Question: which of 13 crystals that contain palladium reaches a maximum atomic spin moment of 4.12 μB, within 0.10 μB? I compute candidates one by one using revPBE in SIESTA. Before these calculations, all structures were relaxed with PBEsol.

Earlier calculations supply the following densities of states near the Fermi level for the candidates.

```
candidate            DOS within 0.2 eV of the Fermi level (states/eV per atom)
In2Co3Pd3Bi2 (Pmm2)                                                        0.7
FePd3 (Cu3Au type)                                                         0.8
CoPdSi (Amm2)                                                              0.7
Fe2CoPd (P4/mmm)                                                           0.7
CoNiPd (P3m1)                                                              1.2
Co2PdPt (Pmmm)                                                             1.1
Ni2PdPt (Pmmm)                                                             1.4
In2Co3Pd3Sn2 (Pmm2)                                                        0.9
MnNiPdGe (F-43m)                                                           0.5
Ni6Pd (Immm)                                                               1.6
MnPd (CsCl type)                                                           0.5
Mn2PdPt (Pmmm)                                                             0.4
VNi2Pd3SiGe2 (Pm)                                                          0.6
```

Within crystals that contain palladium, earlier results link a higher density of states near the Fermi level to a smaller maximum atomic spin moment in most cases. I let this steer the search. I start with MnNiPdGe, which gives 3.79 μB. That is too low, so I turn to a crystal with a lower density of states near the Fermi level: Mn2PdPt, at 0.4 states/eV per atom. It gives 4.03 μB. That puts it within the tolerance of the target, so this is the crystal sought, found after two runs.